The aim of this search is to identify, among 12 crystals that contain sulfur, one whose shear modulus equals 33 GPa to within 1 GPa. Each candidate was calculated individually with SevenNet at the SevenNet-l3i5+D3(BJ) level.

Earlier calculations provide the volume per atom for every candidate. These values are collected in the following table.

| candidate | volume per atom (Å³) |
|---|---|
| Al4Te2SeS (P3m1) | 27.761 |
| GaIn3Se3S (Pm) | 27.582 |
| Cs2CdS2O6 (R-3m) | 18.049 |
| Ga3SeS2 (C2/m) | 22.575 |
| Ga3InS4 (P3m1) | 22.728 |
| WS2 (R3m) | 17.317 |
| Sn2Se3S (Cm) | 25.343 |
| ScAlGa2S6 (R3) | 18.389 |
| GaIn2Se2S (Cm) | 27.227 |
| HfS2 (Pa-3) | 20.042 |
| Bi4Se3S3 (P2/m) | 26.796 |
| WMo3Te2S6 (Pm) | 18.996 |

Earlier results for crystals that contain sulfur show that those with a larger volume per atom mostly have a lower shear modulus, and this trend was used to guide the choice of candidates. We began with Ga3InS4, obtaining a shear modulus of 13 GPa. This is too low, so a crystal with a smaller volume per atom was chosen next: WS2, with a volume per atom of 17.317 Å³. It gives 33 GPa. This crystal meets the requirement, and no further candidates were examined.